At which biaxial strain in the (001) plane does the volume per atom of Na2Zn2SiSe (P4mm) reach 20.733 Å³, within 0.070 Å³? Calculations with PET-OMAD-S in UPET 0.3.1 answer this. Runs are possible at -3, -1.5, 0, +1.5 and +3 % and at no other setting.

The search begins with a run at 0 %, which gives 20.392 Å³. The value so far is too low. Since stretching a crystal usually gives it more volume, the next setting to try is +1.5 %, which gives 20.767 Å³. The result at +1.5 %, 20.767 Å³, lies close enough to 20.733 Å³. The search ends here.